Among 12 crystals with the cubic perovskite structure, we look for one with a longitudinal speed of sound of 6.1 km/s, within 0.2 km/s. We calculate candidates one by one with MACE-MPA-0 in MACE. The mean atomic mass is known for all candidates. The table collects it.

| candidate | mean atomic mass (u) |
|---|---|
| NiHgF3 | 63 |
| ZrGeO3 | 42 |
| CaTiO3 | 27 |
| LuGaO3 | 59 |
| CsHgCl3 | 88 |
| BaTiO3 | 47 |
| GdTiO3 | 51 |
| SrHfS3 | 72 |
| RbNbO3 | 45 |
| GdGaO3 | 55 |
| BaZrO3 | 55 |
| CsSnBr3 | 98 |

Among crystals with the cubic perovskite structure, a higher mean atomic mass mostly goes with a lower longitudinal speed of sound, according to earlier results. This guides our next pick.

1. The first candidate is GdTiO3. It gives 6.6 km/s.
2. We need a lower value, so we choose GdGaO3, with a higher mean atomic mass of 55 u. Its result is 6.2 km/s.

This is the crystal we are looking for, so the search stops here.